**Matching a wanted elastic constant C11 within a set of crystals of two elements**

The task is to find, among 9 crystals of two elements, one whose elastic constant C11 is 649 GPa, within 20 GPa. Candidates are calculated one after another with TPSS in VASP 6.6.1.

Earlier calculations give the following values of formation energy for the candidates:

| candidate | structure | formation energy (eV/atom) |
|---|---|---|
| GaAs | zinc blende | -0.340 |
| AlSb | wurtzite | -0.126 |
| ZrN | rock salt | -1.859 |
| AlSb | zinc blende | -0.129 |
| WO3 | ReO3 type | -2.053 |
| WS3 | ReO3 type | 0.058 |
| InAs | zinc blende | -0.208 |
| AlAs | zinc blende | -0.492 |
| HfN | rock salt | -1.849 |

Among crystals of two elements, a higher formation energy has mostly gone with a lower elastic constant C11 in earlier results, and this guides which candidate we try.

First up is GaAs, which gives 103 GPa. That's too low, so next is a crystal with a lower formation energy: WO3, at -2.053 eV/atom. It gives 637 GPa. This is the crystal we were looking for, so the search ends here.